Which of 11 crystals that contain strontium has a maximum zone-centre phonon frequency without LO shift of 179.82 cm⁻¹, within 20.00 cm⁻¹? We calculated the maximum zone-centre phonon frequency without LO shift for one candidate at a time with r2SCAN in VASP. Earlier calculations give the bulk modulus of each candidate:

\begin{tabular}{lrr}
\hline
candidate & structure & bulk modulus (GPa) \\
\hline
SrCuO2 & P4/mmm & 123.5 \\
SrSi2Ge2 & P-3m1 & 52.1 \\
SrGa2 & P6/mmm & 47.7 \\
Sr3As2 & Fdd2 & 30.4 \\
SrB6 & Pm-3m & 153.0 \\
SrPbO3 & cubic perovskite & 128.2 \\
SrPd2 & cubic Laves & 91.3 \\
Sr3As2 & R-3c & 33.8 \\
Sr3As2 & Immm & 27.6 \\
SrAuO2 & P4/mmm & 111.4 \\
SrAgO2 & P4/mmm & 105.8 \\
\hline
\end{tabular}

For crystals that contain strontium, earlier results show that a higher bulk modulus mostly goes with a higher maximum zone-centre phonon frequency without LO shift. The choice of candidate follows this.

Starting with SrGa2, we obtain 220.20 cm⁻¹. The result is above the target, so we moved to Sr3As2 (R-3c), whose bulk modulus is lower at 33.8 GPa. It gives 162.78 cm⁻¹. This is the crystal sought, so the search ends here.